### Ni3Pt3Si2Ge (I-4m2): adjusting the biaxial strain in the (001) plane to obtain a set density of states near the Fermi level

The aim of this part was to find the biaxial strain in the (001) plane at which the density of states near the Fermi level of Ni3Pt3Si2Ge (I-4m2) reached 0.362 states/eV per atom, within 0.009 states/eV per atom. To answer this, calculations were run with PBEsol in VASP. For this question, the available settings were -0.75, 0, +0.75 and +1.5 %, and each run used one of these values.

The first setting tried was 0 %, and the result was 0.317 states/eV per atom. The value was below the target. Since one run could not show the direction, a second run was made at +1.5 %, which gave 0.392 states/eV per atom. The last two runs, joined by a straight line, pointed to about +0.90 %. Since the nearest available setting was +0.75 %, the run was made there. It gave 0.345 states/eV per atom. The search ended without a suitable setting. The target of 0.362 states/eV per atom lay between the results for +0.75 % and +1.5 %, which are neighbouring settings, but neither result was within the tolerance. The closer one was +0.75 %, with 0.345 states/eV per atom, and a straight line between the two results reached the target at about +1.02 %.